The aim is to find the strain along [010] under uniaxial stress at which the transverse strain of TaNb2Al7Co2 (Cm) equals -0.287 % to within 0.030 %. I use PBEsol calculations carried out with VASP. I could only run calculations at -1.5, -0.75, +0.75 and +1.5 %, so the answer is restricted to these settings.

My first run, at +0.75 %, gives -0.139 %. At this point my result was too high. It is known that a crystal that is stretched in one direction usually shrinks across it, so the next setting I chose was +1.5 %, and it yielded -0.281 %. This matches the target of -0.287 % within the tolerance, so I stopped the search after two runs.